# Setting the biaxial strain in the (010) plane to reach a target mean nearest-neighbour distance in NiCu2Ag3Sn2 (Pmm2)

At which biaxial strain in the (010) plane does the mean nearest-neighbour distance of NiCu2Ag3Sn2 (Pmm2) come to 2.7004 Å, within 0.0010 Å? We answered this with PBEsol calculations in VASP. Only -1.5, -1, -0.5 and 0 % are available as settings for the runs.

We started at 0 %. This gives 2.7028 Å. It is known that stretching a crystal usually moves its atoms apart. The result so far was too high, so the next setting was −0.5 %. This gave 2.6979 Å. No available setting reaches 2.7004 Å within the tolerance. The two neighbouring settings −0.5 % and 0 % give results on either side of it. Of these, 0 % is closer, with 2.7028 Å. Linear interpolation places the target at about −0.24 %.